This search aims to find which of 8 crystals of space group Cm that contain tin reaches a band gap of 0.249 eV, to within 0.020 eV. The calculations use revTPSS in VASP, one crystal after another. The geometry of each crystal came from an earlier relaxation with PBE, a method other than the one used for the values here.

The table below lists the mean atomic mass of each candidate, which is already known.

| candidate | mean atomic mass (u) |
|---|---|
| GeSn6C5 | 70 |
| MnFe5Ge2Sn2 | 72 |
| SiGe2Sn | 73 |
| Si3Ge3SnC | 54 |
| Si6GeSn | 45 |
| Al2Cd3SnO8 | 46 |
| Ga2Cd3SnO8 | 52 |
| AlGaCd3SnO8 | 49 |

In earlier calculations on crystals of space group Cm that contain tin, a higher mean atomic mass has mostly been accompanied by a smaller band gap, which gives the search a sensible direction.

The first candidate is Si3Ge3SnC, and its band gap comes out at 0.000 eV. That is too low, so the next candidate should have a lower mean atomic mass: Si6GeSn, with 45 u. It gives 0.252 eV. The result sits close enough to the target to settle the matter, and the search ends with this crystal after two runs.